The target is a mean nearest-neighbour distance of 2.6438 Å, within 0.0100 Å. The candidates are 8 crystals of two elements. Each run uses PBEsol in VASP on one candidate. For every candidate, the mean atomic mass is already known. It is given in the table below.

| candidate | structure | mean atomic mass (u) |
|---|---|---|
| TiOs | CsCl type | 119 |
| FeCo3 | Cu3Au type | 58 |
| NbCd | Pmma | 103 |
| Mg3Pt2 | P6_3/mmc | 93 |
| LiB | NiAs type | 9 |
| V13Cu3 | P4/mmm | 53 |
| Ag2Te | I4/mmm | 114 |
| LiZn | CsCl type | 36 |

The choice of candidates is guided by earlier results. For crystals of two elements, those with a higher mean atomic mass mostly have a larger mean nearest-neighbour distance. The first run is for Ag2Te. It gives 2.8534 Å. The value is above the target. The next candidate should have a lower mean atomic mass. Mg3Pt2 has 93 u, and it gives 2.6411 Å. This is within the tolerance. This crystal is the one sought.